Here is how I searched the 11 crystals that contain silicon for one with a band gap of 6.22 eV, to within 0.20 eV. Each band gap was calculated separately with LAK in VASP. I should add that the structures used here had already been relaxed with PBE.

The mean atomic mass was known beforehand for all candidates, and I have listed it in the table below.

| candidate | structure | mean atomic mass (u) |
|---|---|---|
| K2CdSiSe4 | I-4 | 66.8 |
| LiSi2N3 | Cmc2_1 | 17.5 |
| SiGe3 | P3m1 | 61.5 |
| SiO2 | P3_221 | 20.0 |
| TaSiGeC | R3m | 73.4 |
| FeSi | P2_13 | 42.0 |
| Si3GeC2S2O2 | P1 | 27.7 |
| Si4Sn3C | Pm | 60.1 |
| Cd2SiSnN4 | Pc | 53.5 |
| PtIrSiGe | Pm | 122.0 |
| MoSiN2 | P3m1 | 38.0 |

For crystals that contain silicon, earlier results show the mean atomic mass and band gap mostly move in opposite directions: where the mean atomic mass is higher, the band gap is mostly smaller. That guided the choice.

To begin with I took PtIrSiGe, which gave 0.00 eV. Being too low, the result pointed to a crystal with a lower mean atomic mass. That was FeSi, at 42.0 u, with a result of 0.58 eV. Since the result was below the target, I moved to LiSi2N3, with a lower mean atomic mass of 17.5 u, and got 6.20 eV. That matches 6.22 eV, so this crystal is the one the search was after.